Among 9 crystals that contain carbon, one with a minimum direct gap of 3.3 eV within 0.1 eV is sought. Candidates are calculated one after the other with WC using GPAW 26.7.0. The calculations were performed on crystal structures that had first been relaxed with r2SCAN.

The following table lists the known mean atomic mass of each candidate.

```
candidate     structure  mean atomic mass (u)
ScH3C3O6            R3m                    14
SiC              P6_3mc                    20
Na2ScPCO7        P2_1/m                    20
TiSiC2             P3m1                    25
CuCSN            P6_3mc                    30
Li4TiCO6             C2                    15
CuSeCN           P6_3mc                    42
Sc2H2C            I-4m2                    21
Be2C       antifluorite                    10
```

In selecting candidates, use is made of the observation, based on earlier results for crystals that contain carbon, that a higher mean atomic mass is mostly associated with a smaller minimum direct gap. The search begins with ScH3C3O6, for which the calculation gives 3.5 eV. This value is too high, so a crystal with a higher mean atomic mass is considered next: Li4TiCO6, whose mean atomic mass is 15 u. It gives 4.2 eV. This departs from the rule of thumb: the result for Li4TiCO6 lies further from the target, so factors other than the mean atomic mass must also play a part. To lower the result, a candidate with a higher mean atomic mass is selected, namely SiC (20 u). It yields 3.3 eV. The result matches the target of 3.3 eV within the tolerance, so this crystal is identified as the one sought.